Which of 10 crystals that contain indium has an effective electron mass of 0.313 mₑ, within 0.020 mₑ? The search answers this by calculating one candidate at a time with PBE in FLEUR. The crystal structures had been relaxed with PBEsol before these calculations. Earlier calculations give the minimum direct gap for every candidate. They are listed below.

| candidate | structure | minimum direct gap (eV) |
|---|---|---|
| AlInCu2O4 | P2/m | 1.2 |
| AlInAs2 | P-4m2 | 0.7 |
| AlInO3 | R3c | 2.5 |
| Lu3InN4 | C2/m | 1.4 |
| ScInBi2O6 | R-3 | 2.9 |
| Y2InN3 | P-3m1 | 2.0 |
| InBN2 | P-4m2 | 0.8 |
| Al3InO6 | R-3 | 3.9 |
| Y6ScInN8 | P2/m | 0.5 |
| Y2ScInN4 | Cm | 1.4 |

For crystals that contain indium, earlier results link minimum direct gap and effective electron mass. A higher value of one mostly comes with a higher value of the other. The choice of candidates follows this. The first run is for ScInBi2O6. It gives 0.548 mₑ. Too high a value calls for a smaller minimum direct gap. The next candidate is Lu3InN4, at 1.4 eV. The result is 0.318 mₑ. This is within the tolerance. This crystal is the one sought.